Which of the crystals that contain titanium has the wanted volume per atom

Which of 12 crystals that contain titanium has a volume per atom of 23.1 Å³, within 0.2 Å³? The volume per atom is calculated for one candidate at a time with PBE+D3(BJ) in the unnamed plane-wave code. The mean atomic mass of each candidate is already known and listed below.

\begin{tabular}{lrr}
\hline
candidate & structure & mean atomic mass (u) \\
\hline
Zr3TiSe7S & P3m1 & 75.5 \\
Ti3ReS8 & Pmm2 & 48.9 \\
TiSn3SeS7 & Cm & 58.9 \\
Ti3W2MoSe12 & P-62m & 86.4 \\
TiNb2SnS8 & P3m1 & 50.7 \\
Ti4Se7S & Pm & 64.7 \\
Ti3Se4S2 & P-3m1 & 58.2 \\
Ti2Te3Se & P3m1 & 92.9 \\
ZrTiTeSe3 & Pm & 83.9 \\
TiSeS & P3m1 & 53.0 \\
Hf4TiSe8S2 & P3m1 & 97.2 \\
Ti2AlPd3I2 & I-4m2 & 87.0 \\
\hline
\end{tabular}

Among crystals that contain titanium, those with a higher mean atomic mass mostly have a larger volume per atom. The search uses this as a guide. First candidate: TiSn3SeS7, with a volume per atom of 22.1 Å³. Below the target. The search turns to Ti4Se7S, whose mean atomic mass is 64.7 u, a higher value. Its result is 20.8 Å³. The result for Ti4Se7S moved away from the target, against the rule of thumb. The mean atomic mass is not all that counts. A higher mean atomic mass should bring the value up. So we try ZrTiTeSe3, at 83.9 u. The result is 23.6 Å³. A straight line through the last two results puts the target at a mean atomic mass of about 80.5 u. Of the candidates left, Zr3TiSe7S comes nearest, with 75.5 u. It gives 23.0 Å³. The search ends with this crystal, after four runs. Its result is within the tolerance.